The question is which of 9 films with (001) faces has an ionisation energy of 6.2 eV, within 0.1 eV. The ionisation energy is calculated with PBEsol in VASP, one candidate at a time. The mean nearest-neighbour distance of each candidate is known from earlier calculations and is listed in the following table.

```
candidate       crystal structure    film  mean nearest-neighbour distance (Å)
ZnSi2SnO6(001)               C2/c   5.1 Å                                 1.70
BaO(001)                rock salt  11.2 Å                                 2.58
MgTa2O6(001)             P4_2/mnm   4.6 Å                                 1.87
MnWO4(001)                   P2/c   5.0 Å                                 1.82
WPbO4(001)                 I4_1/a   6.0 Å                                 1.93
NaBr(001)               rock salt  11.9 Å                                 2.93
TiO2(001)                I4_1/amd   4.8 Å                                 1.92
Y2O3(001)                 P-42_1c  11.7 Å                                 2.10
YWN3(001)                    C2/c   5.8 Å                                 1.94
```

For films with (001) faces, earlier calculations indicate that the ionisation energy is mostly lower where the mean nearest-neighbour distance is larger. The search made use of this. Starting with MgTa2O6(001), the calculation gives an ionisation energy of 7.4 eV. The result lies above the target, and the search moves to a larger mean nearest-neighbour distance. For Y2O3(001) (2.10 Å) the calculation yields 4.1 eV. A straight line through the last two results puts the target at a mean nearest-neighbour distance of about 1.95 Å. Of the remaining candidates, YWN3(001) comes closest with 1.94 Å, and it gives 5.3 eV. The result lies below the target, and the search moves to a smaller mean nearest-neighbour distance. For TiO2(001) (1.92 Å) the calculation yields 6.2 eV. This crystal is therefore the one that was sought, and the search ended there.